### Screening crystals of three elements for a target volume per atom

This brief records a search among 12 crystals of three elements for a volume per atom of 22.6 Å³ (tolerance 0.7 Å³). Each candidate is calculated in turn with VASP 6.6.1 at the r2SCAN+rVV10 level. The table below gives the known mean atomic mass for every candidate.

```
candidate,mean atomic mass (u)
CsGeCl3 (R3m),62.38
Re2Se4Cl5 (P1),78.69
Ge4Se3S (Cm),69.94
Sn4TeS7 (R3m),68.91
MgZrO3 (P4mm),32.71
PtSn3Te8 (C2/m),131.00
Ga2Ge2S5 (P-3m1),49.45
NbGaC2 (R3m),46.66
BaSrMg4 (P6_3mc),53.70
NbMoS4 (Cm),52.85
Ga2SeS (R3m),62.62
MgTiO3 (P4mm),24.03
```

In earlier results for crystals of three elements, the mean atomic mass and the volume per atom mostly rise together, so that a higher mean atomic mass tends to accompany a larger volume per atom. This informs the choice of candidate.

For the first candidate, MgZrO3, the volume per atom comes out as 14.0 Å³. The last value being too low, Sn4TeS7 follows, with a higher mean atomic mass of 68.91 u. It returns 23.7 Å³. A linear estimate places the target at a mean atomic mass of about 64.80 u. The closest remaining choice, Ga2SeS with 62.62 u, returns 23.1 Å³. Ga2SeS meets the target with 23.1 Å³, after three runs.